Calculations with Stillinger-Weber in LAMMPS were used to determine the biaxial strain in the (100) plane at which Cd3SeS2 (Cm) attains a volume per atom of 25.21 Å³, within 0.04 Å³. Only the settings -2.25, -1.5, -0.75 and 0 % are accessible in the present set of runs.

The first run, at -0.75 %, gives 25.50 Å³. At this stage the result was too high. It is known that stretching a crystal usually gives it more volume, so -2.25 % was chosen next, giving 24.97 Å³. A straight line through the last two runs reaches the target at about -1.57 %. The nearest available setting, -1.5 %, gives 25.23 Å³. The result agrees with the target of 25.21 Å³ within the tolerance, so the search stopped here.

In the following table, the runs are collected in the order in which they were carried out.

```
strain (%),volume per atom (Å³)
-0.75,25.50
-2.25,24.97
-1.5,25.23
```